**Screening crystals of space group R-3 by band gap**

Goal: among 10 crystals of space group R-3, find one whose band gap is 5.987 eV within 0.200 eV. Method: r2SCAN calculations in VASP, one candidate after another.

The table below lists the mean atomic mass of each candidate, which is already known.

| candidate | mean atomic mass (u) |
|---|---|
| LaScB2Te6 | 97.11 |
| Sr6Li2SbAsO12 | 42.19 |
| ScFeBi2O6 | 61.48 |
| Na3YCl6 | 37.06 |
| LaScB2S6 | 39.78 |
| AlGa8Ni6 | 62.46 |
| ScSbO3 | 42.94 |
| NaSbF6 | 32.34 |
| LaScB2Se6 | 67.93 |
| CsSbF6 | 46.08 |

Earlier results for crystals of space group R-3 show that those with a higher mean atomic mass mostly have a smaller band gap. This rule guides the choice of the next candidate. The first candidate is LaScB2S6. Its band gap comes out as 2.295 eV. This is too low, so the next candidate should have a lower mean atomic mass. We take NaSbF6, whose mean atomic mass is 32.34 u. It gives 6.125 eV. The result lies within the tolerance around the target, which makes this crystal the answer to the search.